Point defects in crystals that contain tellurium with a desired maximum gap near the Fermi level

This search identifies, among 11 point defects in crystals that contain tellurium, a crystal whose maximum gap near the Fermi level equals 0.966 eV within 0.020 eV, calculating one candidate at a time (optB88-vdW, CP2K 2026.2). Previously calculated distances to the site's neighbours of the candidates are given below.

| candidate | crystal structure | defect | mean distance to neighbours (Å) |
|---|---|---|---|
| WTeSe | P-6m2 | Nb-doped, cell of 24 atoms | 2.8037 |
| W2TeSe3 | P3m1 | 16.7% Cl | 2.6337 |
| ZnTe | wurtzite | Pb-doped, cell of 36 atoms | 3.0847 |
| WTe2 | P6_3/mmc | As-doped, cell of 24 atoms | 2.5577 |
| Sb4Te3S3 | – | Pb-doped, sheet, cell of 20 atoms | 3.1481 |
| Bi2Te3 | R-3m | S-doped, cell of 35 atoms | 2.8112 |
| WTeS | P-3m1 | As-doped, −2.25% biaxial strain in the (0001) plane, cell of 24 atoms | 2.5813 |
| Cs2TeI6 | Fm-3m | Sb-doped, cell of 36 atoms | 3.0038 |
| LaTeCl | Pnma | 12.5% Br | 3.5999 |
| Sb2TeSe2 | R3m | P-doped, cell of 35 atoms | 2.9373 |
| WMoTeSe3 | Cm | Sb-doped, cell of 24 atoms | 2.8034 |

The choice is guided by earlier results for point defects in crystals that contain tellurium: those with a larger distance to the site's neighbours mostly have a larger maximum gap near the Fermi level.

We start with Pb-doped Sb4Te3S3, whose maximum gap near the Fermi level comes out as 0.795 eV.

To raise the result, the next candidate has a larger distance to the site's neighbours: LaTeCl with 12.5% Br at 3.5999 Å, yielding 0.967 eV.

This crystal is the one sought, and the search ends.